The question is at which biaxial strain in the (100) plane the volume per atom of Na6CdSn2 (C2/m) reaches 28.441 Å³, within 0.060 Å³. I answer it with r2SCAN calculations in VASP 6.6.1. Keep in mind that the setup allows -3, -2, -1 and 0 % and nothing else.

The first result, at 0 %, is 28.883 Å³. At this point the result is too high, and stretching a crystal usually gives it more volume. That points to -2 %, and the run there gives 28.043 Å³. A straight line through the last two runs reaches the target at about -1.1 %. The nearest setting available is -1 %, and it gives 28.462 Å³. That result is close enough to 28.441 Å³, and the search ends after three runs.